For ZrHf2Se2S4 (single layer), the strain along a shortest lattice vector under uniaxial stress is varied until the ionisation energy equals 6.65 eV within 0.01 eV. Each run is an HSE06@PBE calculation in GPAW 26.7.0. Structures: relaxed in advance with r2SCAN, not with the method used for these values. Runs are available only at the following settings: 0, +0.8, +1.6 and +3.2 %.

The first run, at 0 %, gives 6.51 eV. The extreme setting used first gave a value below the target, so the search continues on one side only, with +0.8 %. The result is 6.57 eV. A straight line through the last two runs reaches the target at about +1.87 %. The nearest available setting is +1.6 %, which gives 6.63 eV. Correct direction, insufficient step. Next: +3.2 %. Result: 6.65 eV. The result meets the target of 6.65 eV within tolerance. The search ends after four runs.